**Picking out a crystal with the right volume per atom from crystals that contain iron**

Our goal is a crystal with a volume per atom of 9.130 Å³, within 0.300 Å³, chosen from 15 crystals that contain iron. The calculations use PBEsol in VASP 6.6.1, and we run them for one candidate at a time.

The following table gives the mean atomic mass of each candidate. These values are known before the search begins.

| candidate | mean atomic mass (u) |
|---|---|
| FeAg (P4/mmm) | 81.9 |
| Al6FeMo (C2/m) | 39.2 |
| FeCoNiPt (Cm) | 92.1 |
| FeSbS3 (R3c) | 54.8 |
| FeN (zinc blende) | 34.9 |
| FeNiSbBr (P3m1) | 79.1 |
| Fe5Co2Ni2Pt (P4/mmm) | 71.0 |
| MnFeNiPd (Pmmm) | 69.0 |
| Li2FeCoO4 (C2/m) | 24.1 |
| CrFe (CsCl type) | 53.9 |
| FeO (zinc blende) | 35.9 |
| FeCoNi2 (F-43m) | 58.0 |
| MnFeAu2 (Pmmm) | 126.2 |
| MnAl2Fe (P4/mmm) | 41.2 |
| MgFeTe2 (P-4m2) | 83.8 |

Let us use what is already known about crystals that contain iron. For these crystals, earlier results show that a higher mean atomic mass mostly comes with a larger volume per atom, and this helps us decide which candidate to try.

Our first choice is MnFeNiPd, and the calculation gives 12.371 Å³. The result is above the target. Moving to a lower mean atomic mass leads to CrFe, whose mean atomic mass is 53.9 u. The calculation gives 10.818 Å³. If we draw a straight line through the last two results, it reaches the target at a mean atomic mass of roughly 37.5 u. The closest remaining candidate is FeO (35.9 u), which gives 11.707 Å³. Here the rule of thumb fails: FeO takes us away from the target. The mean atomic mass is a useful guide, but not the only thing that counts. We go on to the next step. To bring the value down, a crystal with a lower mean atomic mass is needed. Li2FeCoO4, with a mean atomic mass of 24.1 u, gives 7.944 Å³. Joining the last two results with a straight line points to a mean atomic mass near 27.8 u. We choose FeN, whose mean atomic mass of 34.9 u is closest, and get 9.177 Å³. This falls within the tolerance, so the search is complete after five runs, and this crystal is our answer.